Choosing the biaxial strain in the (010) plane for a desired density in Cd2Ag3BiO6 (C2/m)

The target is a density of 7.724 g/cm³ for Cd2Ag3BiO6 (C2/m), with a tolerance of 0.010 g/cm³, and the setting to be varied is the biaxial strain in the (010) plane. The calculations are done with r2SCAN in the unnamed plane-wave code. Runs can be carried out only at -3, -2, -1 and 0 %, so the answer has to be found among these settings.

At 0 %, the first run gives a value of 7.523 g/cm³. So far the value is too low. Since stretching a crystal usually lowers its density, the next setting should lie on the side that corrects this, and −1 % was chosen. It gave 7.593 g/cm³. A linear estimate from the last two points puts the target at roughly −2.9 %. The next run is therefore made at −3 %, the nearest available setting, and gives 7.726 g/cm³. This is within the tolerance, and the search ends here after three runs.